# Finding the strain along [100] under uniaxial stress that gives ThZrTiO6 (Cm) a chosen mean nearest-neighbour distance

We look for the strain along [100] under uniaxial stress that brings the mean nearest-neighbour distance of ThZrTiO6 (Cm) to 2.003 Å within 0.001 Å, calculating with r2SCAN in the unnamed code. We can perform runs at -1.6, -0.8, 0, +0.8 and +1.6 %, but at no other settings.

We begin at 0 %, which yields 1.999 Å. The present result is too low, and stretching a crystal usually moves its atoms apart. This points to +1.6 % as the next setting. There the value comes out at 2.003 Å. That is within the tolerance, and no further run is needed.